# Selection of a crystal with a given exciton binding energy from a set of crystals of two elements

The task is to identify which of 10 crystals of two elements has an exciton binding energy of 1.049 eV within 0.020 eV. Candidates are calculated one after another with HSE06+BSE, using VASP. The geometries were not relaxed in these calculations but had been optimized earlier with HSE06. For each candidate, the refractive index at 589 nm with excitons has been obtained in earlier calculations. These values are collected in the table below.

| candidate | structure | refractive index at 589 nm, with excitons |
|---|---|---|
| Ta2O5 | Pbam | 2.0 |
| ZnO2 | Pa-3 | 1.9 |
| GeS2 | I-42d | 2.6 |
| GeO2 | I-42d | 1.7 |
| GeO2 | P4_12_12 | 1.8 |
| MgO | wurtzite | 1.8 |
| Li2O | antifluorite | 1.8 |
| CaO | rock salt | 2.0 |
| HfO2 | Pca2_1 | 2.2 |
| SiO2 | I4_1/amd | 1.8 |

Candidates were chosen with reference to earlier results for crystals of two elements, which show that a higher refractive index at 589 nm with excitons mostly goes with a smaller exciton binding energy.

A first calculation is performed for Ta2O5 and yields an exciton binding energy of 0.762 eV. With the result below the target, GeO2 (I-42d) is selected next for its lower refractive index at 589 nm with excitons of 1.7. This yields 1.328 eV. Since the value is too high, the search moves to a higher refractive index at 589 nm with excitons. For ZnO2, with 1.9, 1.061 eV is obtained. This is within the tolerance of the target, 1.049 eV, and this crystal is therefore identified as the one sought. The search ended after three runs.